Which of 11 crystals that contain gallium has a band gap of 0.33 eV, within 0.08 eV? To find out, I calculated the band gap with PBE in VASP for one candidate after another. Earlier calculations give the volume per atom for all candidates. I list them below.

| candidate | volume per atom (Å³) |
|---|---|
| GaIn3As2N2 (R3m) | 21.01 |
| Al2GaBP4 (Cm) | 18.27 |
| LaGa2BO6 (R32) | 11.17 |
| Ca3Ga2N4 (C2/c) | 14.03 |
| GaBSb2 (Cm) | 20.46 |
| Al2GaP3O12 (C2) | 13.68 |
| AlGa5SbAs5 (P2) | 24.69 |
| Ta2AlGa (Cmmm) | 16.72 |
| GaAuO3 (C2/c) | 12.73 |
| Ga2Sb2AsN3 (Cm) | 20.11 |
| AlGaFe2F10 (C2/m) | 12.74 |

Among crystals that contain gallium, the earlier calculations mostly pair a larger volume per atom with a smaller band gap. I applied this rule only to crystals that contain gallium when choosing the next candidate.

I started with GaIn3As2N2, whose band gap came out as 0.00 eV. To bring the value up, I turned to a crystal with a smaller volume per atom. That was Ga2Sb2AsN3, at 20.11 Å³, which gave 0.00 eV. Too low. I picked Al2GaBP4 next, with a smaller volume per atom of 18.27 Å³, and obtained 0.38 eV. That matches the target of 0.33 eV within the tolerance, which makes this crystal the one sought. The search took three runs.